Screening crystals of two elements by volume per atom

Which of 11 crystals of two elements has a volume per atom of 30.93 Å³, within 0.90 Å³? We calculate the volume per atom for one candidate at a time, with LDA in CP2K 2026.2. Each candidate comes with a known mean atomic mass, listed below.

| candidate | structure | mean atomic mass (u) |
|---|---|---|
| GaGe | zinc blende | 71 |
| CO2 | P6_222 | 15 |
| InTe | C2/m | 121 |
| PbBi | WC type | 208 |
| Mg2Cd | antifluorite | 54 |
| ZrO2 | P4_2/mnm | 41 |
| AlP | P6_3/mmc | 29 |
| InN | wurtzite | 64 |
| CuS | zinc blende | 48 |
| SiC7 | P-43m | 14 |
| CuI2 | P4_2/nmc | 106 |

The choice follows a trend from earlier results for crystals of two elements: a higher mean atomic mass mostly comes with a larger volume per atom. First we calculate Mg2Cd. We get 24.32 Å³. The result lies below the target. The next candidate needs a higher mean atomic mass. We take CuI2 (106 u) and get 30.58 Å³. That matches the target of 30.93 Å³, and we stop here after two runs.